Here the aim is to adjust the strain along [010] under uniaxial stress until the density of ZrTiSe4 (P2/m) comes within 0.01 g/cm³ of 5.21 g/cm³. Each run is a calculation with rVV10 in VASP. In the present case, a calculation can be run at -3, -2, -1 and 0 % only.

Our starting point is 0 %, which gives 5.18 g/cm³. Our result is too low, and we use what is known to decide the next step. As stretching a crystal usually lowers its density, the appropriate setting is -1 %. With it we obtain 5.21 g/cm³. This lies within the tolerance, and we stop the search at this point.